# The biaxial strain in the (001) plane at which MnGa2FeF10 (C2/m) reaches a given mean nearest-neighbour distance

The runs below search for the biaxial strain in the (001) plane that gives MnGa2FeF10 (C2/m) a mean nearest-neighbour distance of 1.9121 Å, allowing 0.0010 Å either way. They were done with MACE-MPA-0 in MACE. The settings covered by the runs are -3, -1.5, 0, +1.5 and +3 %. No other settings can be checked with this data.

Starting at +1.5 %, the calculation gives 1.9282 Å. The value so far is too high. Since stretching a crystal usually moves its atoms apart, the next run uses -1.5 %, which gives 1.9173 Å. A linear estimate from the last two runs gives about -2.9 %. The next run is therefore at -3 %, the nearest available setting, and the result is 1.9121 Å. This meets the target of 1.9121 Å within the tolerance. The search took three runs in total.